## Setting the strain normal to the plane of Sc6InN7 (R-3m) by means of the biaxial strain in the (0001) plane

The question here is at which biaxial strain in the (0001) plane the strain normal to the plane of Sc6InN7 (R-3m) reaches -0.69 %, within 0.10 %. I answered it with SevenNet-0 calculations in SevenNet. Only a fixed set of settings could be run, namely -2, -1, +1 and +2 %.

A first run at +2 % resulted in -1.41 %. The last result was too low, and because a crystal that is stretched in a plane usually gets thinner across it, the following run used -1 %. It returned 0.65 %. According to a linear estimate, the target lies at about +1.0 %. The run at +1 %, as close to this as the settings allow, gave -0.69 %. The target is met at +1 %, with -0.69 %.